Finding the share of Mg replaced by Cd that gives MgZnO2 (Pm) a target lattice parameter a

This workflow searches for the share of Mg replaced by Cd that brings the lattice parameter a of MgZnO2 (Pm) to 5.63 Å (tolerance 0.02 Å). Each run is a MACE-MPA-0 calculation in MACE. The permitted settings are fixed at 0, 33.3, 66.7 and 100 %, and no other values can be requested.

The first run, at 66.7 %, gives 5.51 Å.

This is too low, and one run does not show which way to go, so a second run is made at 33.3 %. It gives 5.38 Å.

A straight line through the last two runs reaches the target at about 98 %. The nearest available setting is 100 %, which gives 5.63 Å.

The result is close enough to 5.63 Å, and the search stops here after three runs.